Among 11 films with (001) faces that contain selenium, we look for one with a surface energy of 1.05 J/m², to within 0.04 J/m². Candidates are calculated one after another with r2SCAN in VASP.

From earlier calculations, the mean nearest-neighbour distance of every candidate is known. The values are:

\begin{tabular}{lrrr}
\hline
candidate & crystal structure & film & mean nearest-neighbour distance (Å) \\
\hline
Pd4Se(001) & P-42\_1c & 11.3 Å & 2.457 \\
Pb3Se2S(001) & Immm & 19.2 Å & 2.949 \\
YSe(001) & rock salt & 11.4 Å & 2.878 \\
RhPSe(001) & P2\_13 & 11.6 Å & 2.299 \\
Pb4TeSe2S(001) & C2/m & 14.2 Å & 2.849 \\
Ta4InTe4Se4(001) & F-43m & 16.5 Å & 2.610 \\
RuSe2(001) & Pa-3 & 9.0 Å & 2.407 \\
PtSnSe(001) & P2\_13 & 12.7 Å & 2.529 \\
PbSe(001) & rock salt & 12.4 Å & 2.859 \\
Cs2Se(001) & Pnma & 16.0 Å & 3.533 \\
KHgSe(001) & C2/m & 21.7 Å & 2.942 \\
\hline
\end{tabular}

For films with (001) faces that contain selenium, earlier results indicate that the surface energy is mostly lower where the mean nearest-neighbour distance is larger. The choice of candidates follows this trend. We start with PbSe(001). The result is 0.20 J/m². Too low, so a smaller mean nearest-neighbour distance is chosen: RhPSe(001), at 2.299 Å. Result: 1.18 J/m². From the last two results, a straight line places the target near a mean nearest-neighbour distance of 2.373 Å. Nearest among those left: RuSe2(001) (2.407 Å). Result: 1.05 J/m². The tolerance is met, and the search ends with this crystal.